Calculations with r2SCAN in the unnamed plane-wave code were used to find which of 12 crystals of three elements has a phonon-limited resistivity at 300 K of 31 μΩ cm, within 1 μΩ cm. We calculated one candidate at a time.

The Drude plasma energy of each candidate is known from earlier calculations and is listed below.

```
candidate,structure,Drude plasma energy (eV)
Lu2AlSi2,Immm,4.535
Nb2GaC,R-3m,4.955
ScInCu2,Heusler,4.973
Y3AlO,Pm-3m,3.988
TaSiAs,P4/nmm,2.735
Sc3InB,Pm-3m,2.796
Al2CoRu,P4/mmm,5.452
Sc3Sb2S,P-3m1,3.230
TaNbGe,P3m1,4.503
AlCuPt2,P4/mmm,4.355
TiTaRu2,P4/mmm,4.500
Mo2SiP,P-6m2,4.439
```

In earlier results for crystals of three elements, crystals whose Drude plasma energy is higher mostly have a lower phonon-limited resistivity at 300 K. We rely on this trend when selecting candidates.

Mo2SiP was calculated first and gave a phonon-limited resistivity at 300 K of 18 μΩ cm.

The last result fell short of the target. We therefore moved to a lower Drude plasma energy and calculated Y3AlO (3.988 eV), obtaining 31 μΩ cm.

It is therefore the crystal that was looked for. The search required two runs.